Screening crystals of space group R-3m for a target minimum direct gap

Target: a minimum direct gap of 0.55 eV within 0.08 eV, among 11 crystals of space group R-3m. Each candidate is calculated in turn with RPBE in VASP 6.6.1. Structures were relaxed beforehand with PBEsol. The candidates with their known mean atomic mass:

<table>
<tr><th>candidate</th><th>mean atomic mass (u)</th></tr>
<tr><td>YSc2Al2N5</td><td>30.3</td></tr>
<tr><td>YSc2Ga2N5</td><td>38.8</td></tr>
<tr><td>YSc2In2N5</td><td>47.8</td></tr>
<tr><td>Ge2TeSe</td><td>88.0</td></tr>
<tr><td>MgSiN2</td><td>20.1</td></tr>
<tr><td>CdPbSe2</td><td>119.4</td></tr>
<tr><td>Ba10P5Br4Cl</td><td>94.2</td></tr>
<tr><td>Ba10As5Br4Cl</td><td>105.1</td></tr>
<tr><td>Pb2TeSe</td><td>155.2</td></tr>
<tr><td>ScAlN2</td><td>25.0</td></tr>
<tr><td>Ba10Br4N5Cl</td><td>89.9</td></tr>
</table>

In earlier results for crystals of space group R-3m, mean atomic masses and minimum direct gaps mostly move in opposite directions: a higher mean atomic mass usually means a smaller minimum direct gap. This guides the choice.

Candidate 1 is Ba10Br4N5Cl, with a minimum direct gap of 1.11 eV. The result is too high, which points to a higher mean atomic mass. The next candidate is therefore Ba10As5Br4Cl, with a mean atomic mass of 105.1 u, and it gives 1.19 eV. Against the rule of thumb, the result for Ba10As5Br4Cl moved away from the target. Mean atomic mass alone does not decide it. Search continues. Being above the target, the result calls for a higher mean atomic mass. The next candidate, CdPbSe2 at 119.4 u, gives 0.83 eV. The value is above the target, so the next candidate has a higher mean atomic mass. This is Pb2TeSe (155.2 u), which gives 0.57 eV. Match found after four runs: this crystal meets 0.55 eV within tolerance.